For Li2Ga2Se3S (Cm), the ionisation energy is to be brought to 6.36 eV, within 0.04 eV, by choice of thickness of a film with (010) faces. Each run is a calculation with PBEsol in GPAW. The calculations are restricted to the settings 3.9, 5.9, 7.9 and 9.8 Å.

First run: 7.9 Å, result 5.65 eV.

This is too low. One run does not show which way to go, so a second run is made at 3.9 Å. It gives 6.33 eV.

The tolerance is met, so no further run is needed.